## Searching crystals of two elements for a target density

We search 9 crystals of two elements for a density of 9.710 g/cm³, within 0.500 g/cm³, calculating one candidate at a time with PET-OMAD-S in UPET 0.3.1. The mean atomic mass is known for each crystal, and we list it below:

```
candidate,mean atomic mass (u)
HfW2 (cubic Laves),182.1
Si5Sn3 (I-42m),62.1
HgPd (P4/mmm),153.5
ZnCu (P4mm),64.5
InAg (P4mm),111.3
GeO2 (Cc),34.9
LiHg (CsCl type),103.8
SrCu5 (P6/mmm),67.6
Si3C (R-3m),24.1
```

For crystals of two elements, earlier results tell us something useful: when the mean atomic mass is higher, the density is mostly higher too. So we let the mean atomic mass steer the search.

We start with HfW2, and its density comes out at 16.879 g/cm³. Since we're above the target, we try LiHg, with its lower mean atomic mass of 103.8 u. It gives 10.016 g/cm³. That is the one we want, so we stop the search after two runs.